## Finding the biaxial strain in the (001) plane at which CsMn2P2 (I4/mmm) reaches a given mean nearest-neighbour distance

In this exercise we look for the biaxial strain in the (001) plane at which CsMn2P2 (I4/mmm) has a mean nearest-neighbour distance of 2.5192 Å, within 0.0009 Å. The calculations are done with PBEsol in GPAW 26.7.0. Only the settings -1.6, -0.8, 0, +0.8 and +1.6 % are open to calculation, so the search proceeds over this list alone.

Starting at 0 %, we find 2.5145 Å.

So far the value is too low. Since stretching a crystal usually moves its atoms apart, the next setting should lie on the side that corrects this, and we therefore try +0.8 %, which gives 2.5189 Å.

This meets the target: at +0.8 % the value is 2.5189 Å, after two runs in all.